The question here concerns W4Te7Se (Pm): for what biaxial strain in the (001) plane is its density equal to 9.166 g/cm³, within 0.010 g/cm³? I address it with r2SCAN+D3(BJ), as implemented in VASP. Calculations are available only at the following settings: 0, +1.5, +3 and +4.5 %.

A first calculation at 0 % yields 9.282 g/cm³. The value so far is too high. Since stretching a crystal usually lowers its density, I move to +3 %, which gives 9.077 g/cm³. From the last two runs, a linear estimate puts the target at roughly +1.7 %. At +1.5 %, the nearest available setting, the result is 9.172 g/cm³. That is close enough to 9.166 g/cm³, and the search is complete.